Aim: among 9 crystals with the half-Heusler structure, find one with an elastic constant C12 of 163.69 GPa (tolerance 6.00 GPa). Each candidate is calculated in turn with PBEsol, using VASP. Earlier calculations already give the mean nearest-neighbour distance of every candidate. Listed below.

\begin{tabular}{lr}
\hline
candidate & mean nearest-neighbour distance (Å) \\
\hline
BaICl & 3.377 \\
MnIrSb & 2.611 \\
DyPtBi & 2.886 \\
LiAgSe & 2.661 \\
AlAgGe & 2.648 \\
ScCuSn & 2.663 \\
SrMgGe & 3.019 \\
AlCuIr & 2.440 \\
CoNiSi & 2.291 \\
\hline
\end{tabular}

Past results for crystals with the half-Heusler structure: where the mean nearest-neighbour distance is larger, the elastic constant C12 is mostly lower. Choosing candidates on that basis.

First candidate: ScCuSn, elastic constant C12 57.52 GPa.

Too low, so next a crystal with a smaller mean nearest-neighbour distance: CoNiSi (mean nearest-neighbour distance 2.291 Å), which gives 167.74 GPa.

This crystal meets the target of 163.69 GPa. Search ended after two runs.